The aim is to find, among 11 crystals of space group P6/mmm, a crystal with a density of 1.4 g/cm³, accepted within 0.2 g/cm³. Each candidate is calculated separately with PBE, using the unnamed code.

The search is guided by the mean atomic mass, which is known for each candidate and listed here.

```json
[
  {"candidate": "Bi2Te", "mean atomic mass (u)": 181.9},
  {"candidate": "Si3Bi", "mean atomic mass (u)": 73.3},
  {"candidate": "Be3S5", "mean atomic mass (u)": 23.4},
  {"candidate": "Ti4B", "mean atomic mass (u)": 40.5},
  {"candidate": "GeBr", "mean atomic mass (u)": 76.3},
  {"candidate": "Cd2TeO3", "mean atomic mass (u)": 66.7},
  {"candidate": "CsH6", "mean atomic mass (u)": 19.9},
  {"candidate": "HfO2", "mean atomic mass (u)": 70.2},
  {"candidate": "Zn2CdSe3", "mean atomic mass (u)": 80.0},
  {"candidate": "Si2BiTe2", "mean atomic mass (u)": 104.1},
  {"candidate": "NbC4", "mean atomic mass (u)": 28.2}
]
```

For crystals of space group P6/mmm, earlier results indicate that the density is mostly higher where the mean atomic mass is higher. The search uses this to decide which candidate to try.

Starting with Bi2Te, the calculated density is 5.7 g/cm³. Because the value is too high, the search turns to Si2BiTe2, which has a lower mean atomic mass (104.1 u). The calculation gives 6.3 g/cm³. The result for Si2BiTe2 moved away from the target, against the rule of thumb, so the mean atomic mass is not all that decides the outcome. The search continues. Since the value is too high, a candidate with a lower mean atomic mass is chosen next. This is Be3S5, whose mean atomic mass is 23.4 u, and its result is 1.9 g/cm³. Since the value is too high, a candidate with a lower mean atomic mass is chosen next. This is CsH6, whose mean atomic mass is 19.9 u, and its result is 1.3 g/cm³. This value matches 1.4 g/cm³ within the tolerance, so this crystal is the one that was looked for.